We searched among 9 crystals of space group P3m1 for one with an elastic constant C12 of 91 GPa, within 2 GPa, calculating the elastic constant C12 of one candidate at a time with PET-OMAD-S in UPET 0.3.1. Earlier calculations had given the mean nearest-neighbour distance for every candidate. These values are collected in the following table.

| candidate | mean nearest-neighbour distance (Å) |
|---|---|
| Ga2InBi3 | 2.77 |
| GeSnPbC | 2.37 |
| CaPb2BiAs | 3.06 |
| SiGePbC | 2.21 |
| Ti3V3Al2C4 | 2.15 |
| Ge11Sn | 2.48 |
| TiW3C2N2 | 2.15 |
| Si2Ge4SnPb | 2.48 |
| MgHg3Se2S2 | 2.55 |

Among crystals of space group P3m1, earlier results showed that the elastic constant C12 was mostly lower where the mean nearest-neighbour distance was larger. The search followed this trend. The first candidate was MgHg3Se2S2, whose elastic constant C12 came out as 47 GPa. Since the value was below the target, the search moved to a smaller mean nearest-neighbour distance with SiGePbC, at 2.21 Å, which gave 51 GPa. The last value fell short of the target, so Ti3V3Al2C4, with its smaller mean nearest-neighbour distance of 2.15 Å, was calculated next, giving 90 GPa. The result was within the tolerance of the target, which identified this crystal as the one sought.